### Finding the wanted mean nearest-neighbour distance among crystals that contain caesium

The question is which of 12 crystals that contain caesium has a mean nearest-neighbour distance of 3.4054 Å, within 0.0200 Å. I calculate the mean nearest-neighbour distance with optB88-vdW in CP2K, one candidate at a time. Here is the known mean atomic mass of every candidate.

| candidate | mean atomic mass (u) |
|---|---|
| Cs2ScAgCl6 (Fm-3m) | 63 |
| Cs2Pt3S4 (Fmmm) | 109 |
| CsLuCdTe3 (Cmcm) | 134 |
| Cs2AgSbCl6 (Fm-3m) | 71 |
| CsGeI2Br (Pmmm) | 108 |
| CsLaTe2 (R-3m) | 132 |
| Cs2AuSbCl6 (Fm-3m) | 80 |
| Cs2NaLaCl6 (Fm-3m) | 64 |
| CsRbH2 (P4/mmm) | 55 |
| CsPbI2Br (Pmmm) | 135 |
| Cs4As3Cl3 (Cm) | 86 |
| CsSnI2Br (Pmmm) | 117 |

Earlier results for crystals that contain caesium show that those with a higher mean atomic mass mostly have a larger mean nearest-neighbour distance, and I use that to guide the choice.

1. My first calculation is for Cs4As3Cl3 and gives 3.0678 Å.
2. Since the result lies below the target, I pick CsLaTe2, whose mean atomic mass is higher at 132 u. It gives 3.4125 Å.

That is within the tolerance, so this is the crystal the search was for.